# Exercise: screening crystals that contain silver by effective hole mass

Which of 11 crystals that contain silver has an effective hole mass of 2.26 mₑ, within 0.08 mₑ? The effective hole mass is calculated with PBEsol in SIESTA, one candidate at a time. The atomic positions and cell shapes come from an earlier relaxation with HSE06.

The table below lists the band gap for each candidate, taken from earlier calculations.

```
candidate             band gap (eV)
Ag4WMoO8 (F-43m)              1.744
GaAg2BS4 (I-4)                1.704
ZnAg2SiTe4 (I-4)              0.717
Ag2WO4 (spinel)               1.586
VAg3Te4 (P-43m)               0.333
Zn4AlGaAg2Se8 (Amm2)          0.907
InAg2BS4 (I-4)                1.147
Zn2AlAgSe4 (I-42m)            1.121
MgAg2SiTe4 (I-4)              0.970
ScAgSeS (R3m)                 1.079
Zn2GaAgSe4 (I-42m)            0.740
```

For crystals that contain silver, earlier results suggest that the effective hole mass tends to be larger when the band gap is larger. We let this guide the search.

For the first candidate, VAg3Te4, we obtain an effective hole mass of 0.50 mₑ. Too low. We therefore choose InAg2BS4, whose band gap is larger (1.147 eV), and find 0.75 mₑ. This is too low, so we turn to a crystal with a larger band gap: Ag4WMoO8, with 1.744 eV. It gives 2.21 mₑ. Since this crystal meets the target, the search is finished after three runs.